The question addressed here is what strain along [110] under uniaxial stress gives NbCo2Pt (P4/mmm) a volume per atom of 12.79 Å³, to within 0.01 Å³. Each step is a calculation with PBEsol, carried out in VASP. The available settings are limited to -2, -1, 0, +1 and +2 %.

The first run, at 0 %, gives 12.85 Å³. The current value is too high, and stretching a crystal usually gives it more volume. The search therefore continued with -2 %, which produced 12.73 Å³.

Drawing a straight line through the last two results puts the target near -1.0 %. At -1 %, the nearest setting available, the value is 12.79 Å³. The result falls within the tolerance, which completes the search.